### Search for the pressure at which Sr3SbAs (Pm-3m) reaches a set band gap

At which pressure does the band gap of Sr3SbAs (Pm-3m) come to 0.24 eV, within 0.01 eV? I settle this with PBEsol calculations in Quantum ESPRESSO 7.5. The set of settings I can compute is fixed to 0.5, 1, 1.5 and 2 GPa, and no other setting can be checked.

The first run, at 2 GPa, gives 0.26 eV. Because the starting setting was already at the edge of the range and its result was too high, the search can only move in one direction. I take 1 GPa and obtain 0.20 eV. I estimate the target at about 1.67 GPa with a straight line through the previous two runs. Running at 1.5 GPa, the nearest setting, I obtain 0.23 eV. That meets the target of 0.24 eV within the tolerance, and the search ends after three runs.